Task: among 11 crystals of space group C2/m, find one with a Fermi velocity of 8.04 ×10⁵ m/s ± 0.30 ×10⁵ m/s. Each candidate is calculated separately with PBE in GPAW 26.7.0.

Table: mean nearest-neighbour distance of each candidate, from earlier calculations.

```
candidate  mean nearest-neighbour distance (Å)
FeNi                                      2.47
MnNi2Pt                                   2.59
InSn                                      3.03
Co3Cu                                     2.48
MgZn                                      2.79
InSb                                      3.28
AlRh                                      2.58
GaAuTe2                                   2.91
FeAu3                                     2.79
CoRu                                      2.54
InAgSn2                                   3.05
```

The mean nearest-neighbour distance serves as a guide here, since earlier results for crystals of space group C2/m show that a larger mean nearest-neighbour distance mostly comes with a higher Fermi velocity. CoRu comes first and gives 3.09 ×10⁵ m/s. Below the target. Next is InSn, whose mean nearest-neighbour distance is larger at 3.03 Å, with a result of 10.05 ×10⁵ m/s. Linear estimate: mean nearest-neighbour distance ≈ 2.89 Å. Closest remaining candidate: GaAuTe2, at 2.91 Å. Result: 7.97 ×10⁵ m/s. The crystal fits the target 8.04 ×10⁵ m/s. The search is finished.